We look among 10 point defects in crystals that contain nitrogen for one whose change in volume per atom is 3.0 %, to within 0.1 %. Each candidate is calculated separately with MACE-MPA-0 in MACE 0.3.16. From earlier calculations, the distance to the site's neighbours of each candidate is already known:

```
candidate,crystal structure,defect,mean distance to neighbours (Å)
Al2InN3,P6_3mc,"C-doped, cell of 36 atoms",2.0517
Ga3PN2,P6_3mc,8.33% C,2.0047
W2MoN3,P-6m2,"Sb-doped, cell of 24 atoms",2.5353
Ti8CN3,P-4m2,"O-doped, cell of 24 atoms",2.1038
Zr3WMo2N6,R3,11.1% Hf,2.2351
Y2Sc2AlN5,Cm,10% Pb,2.4802
Sc4AlN5,I4/m,"O-doped, cell of 30 atoms",2.2842
ZrHf3N4,Pmmm,6.25% C,2.2586
ScGaN2,R-3m,"O-doped, cell of 28 atoms",2.2693
Hf2TiCN2,P3m1,"P-doped, cell of 24 atoms",2.3745
```

Earlier results for point defects in crystals that contain nitrogen show that those with a larger distance to the site's neighbours mostly have a larger change in volume per atom. That guides the choice here.

The first run, for Sb-doped W2MoN3, gives 10.7 %. Too high, so we go to a smaller distance to the site's neighbours: O-doped Ti8CN3 (2.1038 Å), which gives -0.4 %. A linear estimate puts the required distance to the site's neighbours at about 2.2360 Å. Among the remaining crystals Zr3WMo2N6 with 11.1% Hf, at 2.2351 Å, is nearest. Its result is -0.1 %. Too low, so we go to a larger distance to the site's neighbours: P-doped Hf2TiCN2 (2.3745 Å), which gives 3.0 %. That fits, so the search stops with this crystal after four runs.